### Tuning the volume per atom of Bi8Te9 (R-3m) by strain along [11-20] under uniaxial stress

We search for the strain along [11-20] under uniaxial stress that brings the volume per atom of Bi8Te9 (R-3m) to 35.026 Å³, with a tolerance of 0.008 Å³. Each run uses PET-MAD-S 1.6+D3(BJ) in UPET. The calculations can be set up for the following settings and no others: 0, +0.75, +1.5 and +2.25 %.

At 0 %, the first calculation yields 34.872 Å³. So far the result is too low. We know that stretching a crystal usually gives it more volume. This points to +1.5 % as the next setting, which gives 34.988 Å³. Fitting a straight line to the last two results puts the target near +1.99 %. The run at +2.25 %, the nearest setting, gives 35.031 Å³. The value is close enough to the target, so the search ends after three runs.

The following table summarizes every run in the order in which it was performed.

```json
[
  {"strain (%)": 0, "volume per atom (Å³)": 34.872},
  {"strain (%)": 1.5, "volume per atom (Å³)": 34.988},
  {"strain (%)": 2.25, "volume per atom (Å³)": 35.031}
]
```